The aim is to find the pressure at which AlP (zinc blende) has a Debye temperature of 531.95 K (within 0.60 K), using PBEsol calculations carried out with Quantum ESPRESSO 7.5. Only the settings 0, 2, 4, 6 and 8 GPa were accessible in the calculations.

The search begins at 0 GPa, where the result is 535.87 K. At the outermost setting the value already exceeded the target, which leaves settings on one side only. Of these, 4 GPa is run next, with a result of 531.58 K. Since this is within the tolerance, no further runs are needed, and the search is complete after two runs.